Calculations with PBEsol in VASP determine at which strain along [100] under uniaxial stress the volume per atom of CuS (P4_2/mmc) reaches 17.60 Å³ within 0.02 Å³. Computations were restricted to -1.6, -0.8, 0, +0.8 and +1.6 %.

The first run, at 0 %, gives 17.48 Å³. As stretching a crystal usually gives it more volume and the result so far is too low, the search moves to +1.6 %, giving 17.63 Å³.

The results at 0 % and +1.6 % bracket the target. A run at +0.8 %, between the two, gives 17.55 Å³. No setting meets the tolerance. The target 17.60 Å³ lies between the results for the neighbouring settings +0.8 % and +1.6 %, and neither is close enough. The closest is +1.6 %, with 17.63 Å³. Linear interpolation reaches the target at about +1.30 %.